# Which of the crystals that contain barium meets a set band gap

We search 13 crystals that contain barium for one with a band gap of 1.9 eV, within 0.3 eV, computing candidates one by one with HSE06 in PySCF. The structures had been relaxed beforehand with PBEsol. Known values of mean atomic mass for all candidates:

```
candidate,structure,mean atomic mass (u)
BaAgBi,P6_3/mmc,151.4
BaTiSe3,P3m1,84.4
BaTiO3,P4mm,46.6
BaTiO3,Amm2,46.6
BaF2,fluorite,58.4
BaAuBi,P6_3/mmc,181.1
BaSe3,P-42_1m,93.6
BaCl2,fluorite,69.4
Ba4Te3Se,Pm-3m,126.4
BaLiF3,cubic perovskite,40.3
K2BaGeO4,I-4,44.0
BaZrO3,cubic perovskite,55.3
BaInAuAs2,P3m1,119.8
```

For crystals that contain barium, earlier results mostly pair a higher mean atomic mass with a smaller band gap. Candidates are picked with this in mind.

For BaTiO3 (Amm2), the first candidate, the result is 3.5 eV. Above target, so we choose a higher mean atomic mass. BaCl2 (69.4 u) gives 6.8 eV. The result of BaCl2 moved away from the target, against the rule of thumb, so mean atomic mass is not all that counts. The search continues. With the result too high, we turn to BaAgBi, which has a higher mean atomic mass (151.4 u). Result: 0.0 eV. The linear estimate from the last two results is a mean atomic mass of about 128.5 u. Ba4Te3Se, with 126.4 u, is nearest among those left and gives 2.1 eV. The search is therefore over: this crystal meets 1.9 eV.